This entry records a search among 12 crystals that contain copper for a bulk modulus of 28.80 GPa, within 3.00 GPa. I run PET-MAD-S 1.6 in UPET for one candidate at a time. I list the formation energy of each candidate here, as known from earlier calculations.

```json
[
  {"candidate": "MgCu4S5 (I-4)", "formation energy (eV/atom)": -0.52},
  {"candidate": "LiCuIBr (P3m1)", "formation energy (eV/atom)": -1.05},
  {"candidate": "Li4Cu3Au3Ge2 (Cm)", "formation energy (eV/atom)": -0.23},
  {"candidate": "In2CuAg5 (Pmm2)", "formation energy (eV/atom)": -0.01},
  {"candidate": "ZnCu6 (R-3m)", "formation energy (eV/atom)": -0.02},
  {"candidate": "BaCaCu2Si2 (Pmm2)", "formation energy (eV/atom)": -0.34},
  {"candidate": "AlGaCu (Fmmm)", "formation energy (eV/atom)": -0.08},
  {"candidate": "Cu5AuSn6 (C2/m)", "formation energy (eV/atom)": 0.00},
  {"candidate": "Al2CdCu (P-3m1)", "formation energy (eV/atom)": 0.04},
  {"candidate": "LuCdCuAs2 (P3m1)", "formation energy (eV/atom)": -0.71},
  {"candidate": "Cu2HgSiSe2S2 (Fmm2)", "formation energy (eV/atom)": -0.43},
  {"candidate": "TiCuRu2 (P4/mmm)", "formation energy (eV/atom)": -0.18}
]
```

Among crystals that contain copper, a higher formation energy has mostly gone with a higher bulk modulus in earlier results, so I let that guide which candidate to try. The first candidate is In2CuAg5, and its bulk modulus comes out as 82.27 GPa. That is too high, so I take a crystal with a lower formation energy: Cu2HgSiSe2S2, with -0.43 eV/atom. It gives 65.90 GPa. Too high, so I move to a lower formation energy and pick LuCdCuAs2 (-0.71 eV/atom). The result is 66.24 GPa. LuCdCuAs2 did not behave as the rule of thumb predicts and moved the value away from the target. I conclude that the formation energy is not everything and continue. To bring the value down I go to a lower formation energy: LiCuIBr at -1.05 eV/atom gives 30.04 GPa. This crystal meets the target within the tolerance, and I stopped after four runs.